Here the question is which of 10 films that contain germanium reaches an ionisation energy of 8.6 eV, within 0.1 eV. The candidates are calculated with LDA in Quantum ESPRESSO, one at a time. We begin with what is already known. Earlier calculations provide the band gap for every candidate, and these values are collected here.

| candidate | crystal structure | film | band gap (eV) |
|---|---|---|---|
| Zn2GeS4(101) | I-42m | 9.3 Å | 2.49 |
| Si2Ge2SnC(100) | Imm2 | 3.8 Å | 0.82 |
| Cs2GeCl6(111) | Fm-3m | 17.1 Å | 2.00 |
| Si2GeC(11-20) | P3m1 | 3.4 Å | 0.61 |
| GeO2(101) | rutile | 4.8 Å | 3.41 |
| CsAgGeCl6(111) | – | 11 Å, Ag at the surface | 1.41 |
| ZnGeN2(100) | Pna2_1 | 5.4 Å | 1.54 |
| SiGe3(10-10) | P6_3mc | 3.4 Å, H-capped | 1.65 |
| Ge3C(11-20) | P3m1 | 7.2 Å | 0.50 |
| Si2Ge5C(11-20) | P3m1 | 9.4 Å | 0.15 |

Among films that contain germanium, earlier results show a general pattern: where the band gap is larger, the ionisation energy is mostly higher as well. This helps guide the search.

1. First we calculate Cs2GeCl6(111) and obtain 6.7 eV.
2. As the value falls short of the target, a crystal with a larger band gap is chosen next. This is GeO2(101), at 3.41 eV, and the result is 8.5 eV.

That is close enough to 8.6 eV, and the search ends with this crystal.